Let me now determine at which pressure the volume per atom of MgGe2PbN4 (Cm) equals 13.541 Å³ to within 0.060 Å³. I calculate it with PBE, running Quantum ESPRESSO. My calculations are limited to the following settings: 0, 2.5, 5, 7.5 and 10 GPa.

Starting at 2.5 GPa, I find 13.995 Å³. The current result is too high. I use the fact that pressure lowers the volume per atom, so 5 GPa is the natural next step. It gives 13.656 Å³. The value moved towards the target without reaching it, so I go further, to 7.5 GPa. It gives 13.355 Å³. I cannot reach 13.541 Å³ with the settings available. The neighbours 5 GPa and 7.5 GPa bracket it without either being within the tolerance. My best choice is 5 GPa, with 13.656 Å³, and a straight line between the two results suggests about 6.0 GPa.